## Finding the biaxial strain in the (001) plane that gives SiC (zinc blende) a chosen strain normal to the plane

Our question: at what biaxial strain in the (001) plane does the strain normal to the plane of SiC (zinc blende) reach -0.93 %, within 0.20 %? We answer it with PBE calculations in VASP. Keep in mind that we cannot pick any setting we like. Runs exist for -2.4, -1.2, +1.2 and +2.4 % and nothing else.

Our starting point is -2.4 %. There the value is 1.55 %. We are too high at the moment. Recall that a crystal that is stretched in a plane usually gets thinner across it. This points us to -1.2 %, which gives 0.78 %. Draw a straight line through the last two runs. It reaches the target at about +1.5 %. The nearest available setting is +1.2 %. It gives -0.80 %. That is within the tolerance, so the search ends.